At what pressure does Er2BiO2 (I4/mmm) reach a lattice parameter c of 13.483 Å, within 0.060 Å? I worked it out with PBEsol calculations in VASP. I can only run the calculations at 0, 4, 8 and 12 GPa, so the answer has to come from one of those settings.

My first run was at 0 GPa, which gives 13.674 Å.

The current value is too high. I went to 8 GPa because pressure usually shortens the lattice parameters, and that run returned 12.832 Å.

The results at 0 GPa and 8 GPa are on either side of the target, so I picked 4 GPa in between and got 13.442 Å.

That is within the tolerance, so I stopped there.

I'd expect exactly 13.483 Å at around 3.29 GPa, interpolating between the runs.